For Sb4Te3S3 (C2/m), we search for the biaxial strain in the (100) plane that gives a strain normal to the plane of 0.64 % within 0.20 %. The calculations use MACE-MPA-0+D3(BJ) in MACE. Calculations are possible at -1.5, -0.75, +0.75 and +1.5 % and at no intermediate or further settings.

Our first run uses +1.5 % and returns -1.60 %. The current result is too low. It is known that a crystal that is stretched in a plane usually gets thinner across it. The search accordingly steps to +0.75 %, where the value becomes -0.80 %. The last two runs, joined by a straight line, point to about -0.60 %. At -0.75 %, the nearest available setting, the result is 0.77 %. The value falls within the tolerance, and the search concludes here.